**Finding a crystal with a chosen ionisation energy among films that contain gallium**

This section searches 11 films that contain gallium for an ionisation energy of 7.052 eV, with a tolerance of 0.090 eV. The ionisation energy is calculated for each candidate in turn, with PBE+D3 in VASP 6.6.1. The geometries come from an earlier relaxation with PBEsol.

The following values of band gap come from earlier calculations on the candidates.

| candidate | crystal structure | film | band gap (eV) |
|---|---|---|---|
| AlGaInN3(100) | P2_1 | 14.7 Å | 1.472 |
| GaPO4(110) | C222_1 | 9.9 Å | 3.963 |
| GaInO3(0001) | R-3 | 18.8 Å | 1.752 |
| Al4GaAs5(100) | I-4 | 18.0 Å | 0.657 |
| GaInSbAs(11-20) | P3m1 | 8.6 Å | 0.995 |
| AlGa2Sb3(010) | Imm2 | 19.5 Å | 0.512 |
| AlGaPN(11-20) | P3m1 | 8.7 Å | 0.839 |
| AlGaInSb3(100) | Imm2 | 4.4 Å | 0.922 |
| Ga2AsN(11-20) | R3m | 7.1 Å | 0.528 |
| GaAlN2(11-20) | P3m1 | 7.9 Å | 2.152 |
| GaAlAs2(11-20) | R3m | 12.1 Å | 0.929 |

The choice is guided by a trend seen in earlier results for films that contain gallium: those with a larger band gap mostly show a higher ionisation energy.

Starting with AlGaInN3(100), the ionisation energy comes out at 5.505 eV.

That is too low, so a crystal with a larger band gap comes next: GaAlN2(11-20), whose band gap is 2.152 eV. It gives 5.685 eV.

Since the value is too low, the search turns to a larger band gap, choosing GaPO4(110) (3.963 eV). It gives 8.099 eV.

The search ended without a match. Judging by the results so far and the rule that guided the search, the wanted crystal should have a band gap between 2.152 eV and 3.963 eV, but none of the untried candidates falls in that range. The closest result was that of GaPO4(110), at 8.099 eV.